## Search for a target density among crystals of space group Amm2 that contain oxygen

Calculations with PBEsol in VASP, made for one candidate at a time, are used to identify which of 9 crystals of space group Amm2 that contain oxygen has a density of 10.852 g/cm³, within 0.100 g/cm³. Each candidate's mean atomic mass, known beforehand, is given in the following table.

```
candidate	mean atomic mass (u)
ZrHfNb2O8	48.63
Na3Ta2NbB2O12	36.87
Ba2TiPbO6	62.57
ZnCd2CuO4	52.22
BaSr3Zr2O8	50.76
Au2SiCO	90.01
TaNb2VO10	41.26
MgCuO2	29.96
BaSrHf2O6	67.79
```

Among crystals of space group Amm2 that contain oxygen, a higher mean atomic mass has mostly gone with a higher density in earlier results. The choice of candidate follows this. As a starting point, MgCuO2 is calculated, giving a density of 4.647 g/cm³. A higher mean atomic mass is needed after this low result, and Au2SiCO, at 90.01 u, is calculated next, giving 10.919 g/cm³. That crystal meets the target of 10.852 g/cm³, and the search stops here.